# Band gap among crystals that contain aluminium

This search looks for a crystal among 14 crystals that contain aluminium whose band gap comes to 1.88 eV, to within 0.10 eV. Each is calculated in turn with LDA in FLEUR. These calculations start from structures relaxed with HSE06. Mean atomic mass, already available, per candidate:

| candidate | structure | mean atomic mass (u) |
|---|---|---|
| AlGaAg2O4 | P-3m1 | 47.1 |
| AlAgSe2 | I-42d | 73.2 |
| AlAgO2 | P6_3/mmc | 41.7 |
| AlAgS2 | P3m1 | 49.7 |
| Ba2AlRuO6 | Fm-3m | 49.9 |
| Sr2TaAlO6 | Fm-3m | 47.9 |
| AlGaAg2S4 | P3m1 | 55.1 |
| AlAuSe2 | I-42d | 95.5 |
| LaLuAl2O6 | P4/mmm | 46.4 |
| GaAlSb2 | P3m1 | 85.1 |
| AlAgSeS | I2_12_12_1 | 61.5 |
| Al4CN2O | I-42m | 20.5 |
| Al3CuP2Se2 | P-4m2 | 45.5 |
| Al3CuP2Te2 | P-4m2 | 57.7 |

For crystals that contain aluminium, a higher mean atomic mass has mostly gone with a smaller band gap in earlier results. That trend steers the selection. Run 1, AlAgS2: 1.57 eV. The result is below target, so Al3CuP2Se2, with a lower mean atomic mass of 45.5 u, is next. It gives 0.92 eV. Al3CuP2Se2 breaks the rule of thumb. Other factors besides mean atomic mass matter here. Result too low. Next candidate Al4CN2O, mean atomic mass 20.5 u, lower than before. Result 1.89 eV. The result is close enough to 1.88 eV, so this crystal is the one. Search finished.